This section searches for the biaxial strain in the (0001) plane that brings the minimum direct gap of TiSiC2 (R3m) to 2.211 eV, to within 0.009 eV, using HSEsol calculations in the unnamed plane-wave code. All structures used here had first been relaxed with PBEsol. Only the settings -2, -1, 0, +1 and +2 % are available for runs.

Starting at 0 %, the calculation gives 2.183 eV. This is too low. With only one run, the direction is not yet known, so a second run is made at +1 %. It gives 2.227 eV. The search ends without a match. The target, 2.211 eV, lies between the results of the neighbouring settings 0 % and +1 %, and both miss it by more than the tolerance. The nearest is +1 % at 2.227 eV, and linear interpolation places the target near +0.6 %.